**Which biaxial strain in the (001) plane gives the target volume per atom for In5Sb2As3 (I-4m2)**

The question was at which biaxial strain in the (001) plane the volume per atom of In5Sb2As3 (I-4m2) reached 30.30 Å³, within 0.03 Å³. I answered it with calculations using PBEsol in VASP. The calculations could only be run at -2.4, -1.6, -0.8 and 0 %.

The first run, at 0 %, gave 30.72 Å³.
Since stretching a crystal usually gives it more volume and the current value was too high, the next run went to −0.8 %. That run gave 30.51 Å³.
A linear estimate from the previous two points gave about −1.60 %. I ran the nearest available setting, −1.6 %, which gave 30.28 Å³.
Since that was close enough to 30.30 Å³, no further runs were needed.